Calculations with MACE-MPA-0+D3(BJ), performed in MACE 0.3.16, are used to find the biaxial strain in the (111) plane at which Mg3CdO4 (Pm-3m) has a volume per atom of 10.51 Å³, allowing a deviation of 0.01 Å³. Calculations are available only at the settings -1.5, -1, -0.5 and 0 %.

The first run, at −0.5 %, gives 10.58 Å³. The value so far is too high. Since stretching a crystal usually gives it more volume, the next run used −1 %, which gave 10.51 Å³. The result falls within the tolerance, which ends the search after two runs.